The aim is to find, among 12 crystals that contain indium, a crystal whose minimum direct gap equals 3.182 eV to within 0.060 eV. Candidates are evaluated successively by PBE calculations with VASP 6.6.1. Previously calculated values of the formation energy are available for all candidates and are reported in the table that follows.

<table>
<tr><th>candidate</th><th>formation energy (eV/atom)</th></tr>
<tr><td>Ga3InAs3P (Pmm2)</td><td>−0.32</td></tr>
<tr><td>ScInBi2O6 (R3)</td><td>−1.87</td></tr>
<tr><td>ScAlIn2N4 (P-42m)</td><td>−0.65</td></tr>
<tr><td>InAg2AsO4 (I-42m)</td><td>−0.76</td></tr>
<tr><td>In2B2SbAs2P (C2)</td><td>0.07</td></tr>
<tr><td>AlIn7P8 (P-42m)</td><td>−0.28</td></tr>
<tr><td>Sc2AlInN4 (Cm)</td><td>−1.07</td></tr>
<tr><td>Sc4AlInN6 (Pmmn)</td><td>−1.33</td></tr>
<tr><td>GaInN2 (I-42d)</td><td>−0.16</td></tr>
<tr><td>Mg2InAgSe4 (Cm)</td><td>−0.82</td></tr>
<tr><td>AlGaIn2N4 (Pmm2)</td><td>−0.19</td></tr>
<tr><td>Al3InSb4 (Pmm2)</td><td>−0.15</td></tr>
</table>

Earlier results for crystals that contain indium show that those with a higher formation energy mostly have a smaller minimum direct gap. This tendency guides the choice of candidates.

1. The initial candidate, AlGaIn2N4, returns a minimum direct gap of 0.411 eV.
2. The value lies below the target. The next candidate, ScInBi2O6, has a lower formation energy of −1.87 eV/atom and gives 3.193 eV.

Accordingly, this is the crystal in question, and the search ends here.